# Adjusting the pressure to set the minimum direct gap of Hf2GeSnO8 (Cmm2)

The aim was to find the pressure that brings the minimum direct gap of Hf2GeSnO8 (Cmm2) to 2.22 eV, within a tolerance of 0.02 eV, on the basis of PBE calculations carried out in CP2K. Runs can be carried out only at 0, 2, 4, 6 and 8 GPa, with no intermediate settings.

We began at 0 GPa, which yields 2.19 eV. With the first run placed at one end of the range of settings and its result too low, all remaining candidates lie on a single side. Among them, 4 GPa comes next, and it gives 2.36 eV. The target thus lies between the results at 0 GPa and 4 GPa, so the next run was made at 2 GPa, between the two, giving 2.27 eV. Neither 0 GPa nor 2 GPa, which are adjacent among the available settings, brings the result within the tolerance, even though the target of 2.22 eV lies between their results. The closest is 0 GPa, with 2.19 eV. On a straight line between the two results, the target would be reached at about 0.8 GPa.